### A target minimum direct gap among crystals of space group C2

We are looking for a crystal among 8 crystals of space group C2 whose minimum direct gap is 1.375 eV to within 0.080 eV. The minimum direct gap is calculated for one candidate after another, using evGW0@r2SCAN in VASP. The structures themselves come from an earlier relaxation with HSE06, not from the method used for the properties. Here are the candidates with their mean atomic mass, which is known in advance.

```
candidate    mean atomic mass (u)
Si3Sn3N8                    39.46
Ga2Cu2Se3S                  66.94
TaNb3Ga4O16                 41.44
Al2Ag2TeSe3                 79.28
Na2BiSbO4                   55.09
Sc2In2P3F3                  46.95
In2Ag2TeSe3                101.24
Ga2Ag2TeSe3                 89.96
```

Our choice was guided by earlier results for crystals of space group C2, which show that those with a higher mean atomic mass mostly have a smaller minimum direct gap.

First we calculate In2Ag2TeSe3, which gives 0.747 eV. We need to bring the value up, so the next crystal should have a lower mean atomic mass. We pick Ga2Ag2TeSe3 (89.96 u) and get 1.320 eV. This crystal is therefore the one we set out to find, with 1.375 eV as the target, and no further candidates needed checking.